Volume per atom of PtSe2 (CdI2 type) as a function of strain along [0001] under uniaxial stress

Below, the strain along [0001] under uniaxial stress is varied for PtSe2 (CdI2 type) until its volume per atom lies within 0.03 Å³ of 19.05 Å³. The calculations were done in GPAW 26.7.0 with LDA. Results can be looked up for the settings -2, -1, 0, +1 and +2 %, but not for any intermediate setting.

The first run, at −2 %, gives 18.92 Å³. The value so far is too low. Since stretching a crystal usually gives it more volume, the next run moves to 0 %, which gives 19.16 Å³. From a linear estimate based on the last two runs, the target should lie at about −0.9 %. Running at −1 %, the closest available setting, gives 19.04 Å³. That is close enough to the target of 19.05 Å³, and the search ends after three runs.